**Finding the biaxial strain in the (100) plane at which Si2GeO6 (C2) reaches a target volume per atom**

Calculations at the PET-OMAD-S level in UPET were used to locate the biaxial strain in the (100) plane at which Si2GeO6 (C2) attains a volume per atom of 13.42 Å³, to within 0.02 Å³. Runs can be carried out only at -0.8, 0, +0.8 and +1.6 %, with no intermediate settings.

The search starts at 0 % with a result of 13.10 Å³. So far the value is too low. It is known that stretching a crystal usually gives it more volume, and the search therefore continues with +1.6 %, for which we obtain 13.42 Å³. This value is within the tolerance, so the search ends after two runs.